# Tuning the Fermi velocity of AlRu (CsCl type) through the biaxial strain in the (001) plane

At which biaxial strain in the (001) plane does the Fermi velocity of AlRu (CsCl type) reach 5.766 ×10⁵ m/s, within 0.010 ×10⁵ m/s? We answer this with a series of WC calculations in Elk. The crystal structures used here had been relaxed beforehand with a different method, PBEsol. Because the runs could be performed only at -2.4, -1.2, 0, +1.2 and +2.4 %, the search for the wanted value is restricted to these settings.

The first run, at 0 %, gives 5.689 ×10⁵ m/s. The value is too low. Because one run cannot indicate the direction, a second one at -2.4 % is needed, and it gives 5.828 ×10⁵ m/s. From the last two runs, a linear estimate puts the target at roughly -1.3 %. At -1.2 %, the closest setting available, the result is 5.763 ×10⁵ m/s. This lies within the tolerance, so the search ends here.